Screening of crystals of space group P3m1 that contain arsenic for a given maximum zone-centre phonon frequency without LO shift

This search looks for a maximum zone-centre phonon frequency without LO shift of 284.7 cm⁻¹, within 10.0 cm⁻¹, among 11 crystals of space group P3m1 that contain arsenic. Each candidate is calculated in turn with r2SCAN in the unnamed plane-wave code. For each candidate, the bulk modulus is known from previous calculations. These values are shown below.

<table>
<tr><th>candidate</th><th>bulk modulus (GPa)</th></tr>
<tr><td>Sc3GaAs4</td><td>59.82</td></tr>
<tr><td>Ga5InAs6</td><td>68.66</td></tr>
<tr><td>In3AsP2</td><td>64.60</td></tr>
<tr><td>Al5GaAs3N3</td><td>108.36</td></tr>
<tr><td>Al6Sb3As2P</td><td>65.26</td></tr>
<tr><td>Al3SbAs2</td><td>67.10</td></tr>
<tr><td>Al4SbAs2P</td><td>71.88</td></tr>
<tr><td>In4SbAs2P</td><td>54.75</td></tr>
<tr><td>Ga4SbAs2P</td><td>67.89</td></tr>
<tr><td>AlB2Sb2As</td><td>89.88</td></tr>
<tr><td>Al3AsP2</td><td>85.36</td></tr>
</table>

The choice of candidates follows a trend in earlier results for crystals of space group P3m1 that contain arsenic. There, a higher bulk modulus mostly comes with a higher maximum zone-centre phonon frequency without LO shift.

We start with Al5GaAs3N3, which gives 738.2 cm⁻¹. The result is too high. We therefore pick a crystal with a lower bulk modulus: Sc3GaAs4, at 59.82 GPa. It gives 277.4 cm⁻¹. With this result inside the tolerance, the search identifies this crystal and stops.